In this example we had 10 crystals of space group P-3m1 and wanted to find one with a maximum zone-centre phonon frequency without LO shift of 332.6 cm⁻¹, within 10.0 cm⁻¹. We calculated the maximum zone-centre phonon frequency without LO shift with PBEsol in Quantum ESPRESSO 7.5, one candidate at a time. The following table shows the mean nearest-neighbour distance for each candidate, taken from earlier calculations.

```
candidate    mean nearest-neighbour distance (Å)
Hf2P2S                                    2.5793
SiGe                                      2.3845
CrPdSb2                                   2.7275
Ba2MgO3                                   2.5166
Zr3CN2                                    2.2827
CaZn2N2                                   2.1540
BaLi2MgP2O8                               1.7143
Sr2CaSe3                                  3.0240
MgCd2F6                                   2.2048
SrMg2N2                                   2.2706
```

We used a trend seen in earlier results for crystals of space group P-3m1: those with a larger mean nearest-neighbour distance mostly had a lower maximum zone-centre phonon frequency without LO shift. This guided which candidate we picked.

We began with SrMg2N2 and obtained a maximum zone-centre phonon frequency without LO shift of 485.9 cm⁻¹.

This was too high, so next we chose a crystal with a larger mean nearest-neighbour distance: Ba2MgO3, whose mean nearest-neighbour distance is 2.5166 Å. It gave 473.1 cm⁻¹.

Too high. We moved to a crystal with a larger mean nearest-neighbour distance and chose CrPdSb2, at 2.7275 Å. Its result was 242.6 cm⁻¹.

The last two results defined a straight line, which met the target at a mean nearest-neighbour distance of about 2.6452 Å. We chose Hf2P2S (2.5793 Å) as the closest match and obtained 328.3 cm⁻¹.

Its result fell within the tolerance of the target, and we ended the search after four runs.